The pressure at which Sb2Te3 (R-3m) attains a chosen lattice parameter c

Here the question is at which pressure the lattice parameter c of Sb2Te3 (R-3m) comes to 30.83 Å (within 0.09 Å). Calculations with PET-MAD-S 1.6+D3(BJ) in UPET 0.3.1 provide the answer. Runs are available at 0, 1, 2 and 4 GPa and at no other settings.

A first run at 2 GPa returns 30.40 Å. The value so far is too low. Since pressure usually shortens the lattice parameters, the next run moved to 1 GPa, which gave 30.84 Å. This is within the tolerance of the target value, so the search ends here after two runs. An interpolation between the runs places a value of exactly 30.83 Å at roughly 1.02 GPa.